We look for the biaxial strain in the (010) plane at which the density of AlGa2P3 (C222) reaches 3.173 g/cm³, within 0.009 g/cm³, and answer this with GFN1-xTB calculations in tblite. At present the workflow accepts just the settings -3, -1.5, 0, +1.5 and +3 %.

The first run, at -3 %, gives 3.354 g/cm³. The current value is too high, and stretching a crystal usually lowers its density. The next run therefore uses -1.5 % and returns 3.299 g/cm³. A linear estimate from the last two runs puts the target near +1.9 %. We run the nearest available setting, +1.5 %, and get 3.200 g/cm³. Drawing a straight line through the last two results, we expect the target at about +2.3 %. The closest setting we can use is +3 %, which gives 3.156 g/cm³. The results for the neighbouring settings +1.5 % and +3 % straddle 3.173 g/cm³, and neither is close enough. The search settles on +3 %, the closer of the two, with 3.156 g/cm³. A linear fit between them reaches the target at about +2.4 %.